# Finding the biaxial strain in the (001) plane at which Cs2SnCl6 (Fm-3m) reaches a target minimum direct gap

To locate the biaxial strain in the (001) plane at which Cs2SnCl6 (Fm-3m) attains a minimum direct gap of 2.525 eV within 0.010 eV, we performed PBEsol calculations in Quantum ESPRESSO 7.5 at several settings. Within the present set of calculations, the setting can take only the values -3, -2, -1 and 0 %, and values in between are not accessible.

The search opens with a run at 0 %, which gives 2.582 eV.

The extreme setting used in the first run produced a value that was too high, which leaves only one side of the range open. The run with -2 % follows and gives 2.457 eV.

From a straight line through the last two points, the target should lie at about -0.9 %. The closest setting that can be used is -1 %, which yields 2.522 eV.

The target of 2.525 eV is thus met within the tolerance, which concludes the search.